# Finding the share of K replaced by Cs that gives KCl (CsCl type) its wanted volume per atom

This search targets a volume per atom of 24.1 Å³, within 0.4 Å³, for KCl (CsCl type). The variable is the share of K replaced by Cs, and LDA calculations in VASP 6.6.1 supply each value. Runs are available at 0, 33.3, 50, 83.3 and 100 % and at no other settings.

The search starts at 33.3 %, where the result is 27.1 Å³. We need a second point to find the direction, as the result is too high. At 50 %, the calculation yields 28.5 Å³. The result moves away from the target. We turn to the other side, at 0 %, and obtain 24.1 Å³. This is within the tolerance of the target value, so the search ends.

For reference, the table below gives the full sequence of runs described so far.

```
share replaced (%)  volume per atom (Å³)
33.3                                27.1
50                                  28.5
0                                   24.1
```